Calculations with PBE0@PBE in GPAW were used to find the biaxial strain in the (001) plane at which GeC (zinc blende) has a band gap of 3.00 eV, within 0.03 eV. All structures used here had first been relaxed with PBEsol. Calculations are restricted to the settings 0, +1, +2 and +3 %, and no others can be run.

First, a run at +3 % was made, giving 2.47 eV. Since the first run already used an extreme setting and its value came out too low, the search could only continue in one direction. The next run was made at +2 %, which gave 2.64 eV.

From a straight line through the last two runs, the target is expected at about -0.1 %. The closest available setting is 0 %, and it gave 3.01 eV. With this result the target of 3.00 eV is reached within the tolerance, and the search was ended after three runs.